Which of 13 crystals of three elements has a band gap of 3.0 eV, within 0.2 eV? We calculate the band gap for one candidate at a time, with HSEsol in VASP. These calculations start from structures that were already relaxed with r2SCAN. The mean atomic mass of every candidate is already known. The table lists it.

\begin{tabular}{lrr}
\hline
candidate & structure & mean atomic mass (u) \\
\hline
CsNbO3 & cubic perovskite & 55 \\
Al6PN5 & Cm & 22 \\
MgSnO3 & R-3 & 38 \\
ScIn2N3 & Cmc2\_1 & 53 \\
VCrO4 & Cmcm & 28 \\
LaSc3Se6 & Imm2 & 75 \\
FeSb2S4 & Pnma & 61 \\
ScAlO3 & C2/c & 24 \\
Pt2BrN & P-4m2 & 121 \\
Sn3Te2Se & C2/m & 115 \\
Al2B3P5 & R3m & 24 \\
TaVO5 & P2\_1/m & 45 \\
BaPt2B2 & I4/mmm & 110 \\
\hline
\end{tabular}

For crystals of three elements, earlier results point one way. When the mean atomic mass is higher, the band gap is mostly smaller. That helps decide which candidate to try.

We start with ScIn2N3. The result is 2.5 eV. That falls short. Next is TaVO5, whose mean atomic mass is lower at 45 u. The calculation yields 2.9 eV. So the search has found its crystal. It took two runs.